Candidates are taken from 12 crystals of four elements and calculated one by one with VASP at the SCAN level, until one has a minimum direct gap within 0.10 eV of 3.13 eV. Before the property calculations, each structure was relaxed with PBE.

Known values of mean atomic mass for all candidates:

\begin{tabular}{lrr}
\hline
candidate & structure & mean atomic mass (u) \\
\hline
CeAl2PbO6 & R32 & 49.73 \\
ZrTiGe2O8 & Immm & 34.36 \\
HgPbTeS & R3m & 141.86 \\
Ga3InB4O12 & R32 & 27.96 \\
KAuC2N2 & R-3 & 48.02 \\
NbAu3Se3S & R3m & 119.10 \\
HfAl2PbO6 & Imm2 & 53.56 \\
Al4Sb2AsP & R3m & 57.17 \\
AlGaIn2O6 & R3 & 42.23 \\
HfSnPb2O6 & Pmm2 & 80.76 \\
Li2NbSbO6 & R-3 & 32.45 \\
ScAl2InO6 & R3 & 30.97 \\
\hline
\end{tabular}

Among crystals of four elements, a higher mean atomic mass has mostly gone with a smaller minimum direct gap in earlier results, and the search uses this.

1. The search starts with Al4Sb2AsP, which gives 0.73 eV.
2. The value is too low. Ga3InB4O12, whose mean atomic mass is lower at 27.96 u, is calculated next and gives 3.10 eV.

This is the crystal being searched for, and the search ends.